You want to know what strain along [1-100] under uniaxial stress brings the uniaxial stress of CuAuSn2 (P-3m1) to 1.6 GPa, give or take 0.2 GPa. I find out with PET-MAD-S 1.6 in UPET. Keep in mind that the setup allows -3, -1.5, +1.5 and +3 % and nothing else.

I start at -1.5 % and get -0.9 GPa. So far the value comes out too low. I choose +1.5 % next because more stretching needs more tensile stress, and it gives 0.8 GPa. Going by a straight line through the last two points, the target lies at about +2.9 %. So I take +3 %, the nearest setting, which gives 1.6 GPa. That is within the tolerance, and the search stops here.

The table below lists all the runs I describe above, in the order I ran them.

```
strain (%)  uniaxial stress (GPa)
-1.5                         -0.9
1.5                           0.8
3                             1.6
```